Which biaxial strain in the (111) plane gives BP (zinc blende) the mean nearest-neighbour distance we want

What biaxial strain in the (111) plane puts the mean nearest-neighbour distance of BP (zinc blende) at 1.947 Å? Within 0.003 Å is good enough. We try settings one by one with PBE in CP2K. Runs are possible at -4.5, -3, -1.5 and 0 %. That's the full list.

First run: −4.5 %. Result: 1.901 Å.

So far the value is too low. We know that stretching a crystal usually moves its atoms apart. So the next setting is −3 %. It gives 1.923 Å.

Draw a straight line through the last two runs. It hits the target at about −1.4 %. The nearest setting we can use is −1.5 %. There we get 1.945 Å.

That is close enough to 1.947 Å. The search is done after three runs.